### Finding the biaxial strain in the (100) plane that gives Ag5Cl4F (I4/mmm) a target volume per atom

We determine the biaxial strain in the (100) plane at which Ag5Cl4F (I4/mmm) has a volume per atom of 20.649 Å³. The tolerance is 0.020 Å³. Calculations use PBEsol as implemented in GPAW 26.7.0. Calculations are available only at 0, +1, +2 and +3 %.

The initial setting is 0 %. It yields 20.440 Å³. The result to date is too low. The next step follows from the fact that stretching a crystal usually gives it more volume. Setting +1 % gives 20.529 Å³. A linear estimate places the target near +2.3 %. The closest available setting is +2 %. The run gives 20.635 Å³. It matches 20.649 Å³ within the tolerance. The search ends after three runs.